## OsB2 (Pmmn): biaxial strain in the (010) plane needed for a given volume per atom

The biaxial strain in the (010) plane is sought at which the volume per atom of OsB2 (Pmmn) comes to 9.466 Å³, to within 0.020 Å³. Runs use r2SCAN with the unnamed code. Calculations are available only at -1.2, 0, +1.2 and +2.4 %.

A first calculation at +1.2 % yields 9.299 Å³.

The current result is too low, and stretching a crystal usually gives it more volume. The search therefore moves to +2.4 %. This gives 9.453 Å³. With this run the target of 9.466 Å³ is reached within the tolerance, after two runs in all.